The aim is to find, among 12 films with (010) faces that contain molybdenum, a crystal whose surface energy is 2.272 J/m² within 0.100 J/m². Each candidate is calculated in turn with r2SCAN in the unnamed code. The mean nearest-neighbour distance of each candidate is known from earlier calculations. The values are listed below.

| candidate | crystal structure | film | mean nearest-neighbour distance (Å) |
|---|---|---|---|
| Ba3MoO6(010) | C2/m | 6.0 Å | 2.11 |
| MoAs2(010) | C2/m | 8.2 Å | 2.54 |
| W3Mo(010) | Cmmm | 6.7 Å | 2.68 |
| CoMo2S4(010) | C2/m | 8.0 Å | 2.27 |
| NbMo(010) | Cmmm | 4.6 Å | 2.59 |
| InMoO4(010) | Cmmm | 10.2 Å | 1.99 |
| Nb2Mo3(010) | C2/m | 13.5 Å | 2.70 |
| TiCoMo(010) | Ima2 | 8.8 Å | 2.44 |
| NbWMo2(010) | Cmm2 | 4.5 Å | 2.56 |
| TaV2MoC4(010) | C2/m | 6.0 Å | 1.99 |
| Ta3WMo2(010) | Amm2 | 6.4 Å | 2.57 |
| TaW3Mo(010) | Fmm2 | 6.7 Å | 2.71 |

For films with (010) faces that contain molybdenum, earlier results link the mean nearest-neighbour distance to the surface energy. Those with a larger mean nearest-neighbour distance mostly have a higher surface energy. The search makes use of this trend.

Candidate 1 is NbWMo2(010). Its surface energy is 2.889 J/m². Too high a result calls for a smaller mean nearest-neighbour distance. The candidate CoMo2S4(010), at 2.27 Å, gives 1.034 J/m². Drawing a straight line through the last two results gives a mean nearest-neighbour distance near 2.46 Å. TiCoMo(010), with a mean nearest-neighbour distance of 2.44 Å, is the nearest candidate left and yields 2.819 J/m². The search ended without a match after three runs. Based on the results so far and the search rule, the sought crystal should have a mean nearest-neighbour distance between 2.27 Å and 2.44 Å. None of the untried candidates falls in this range. The closest result was that of TiCoMo(010), with 2.819 J/m².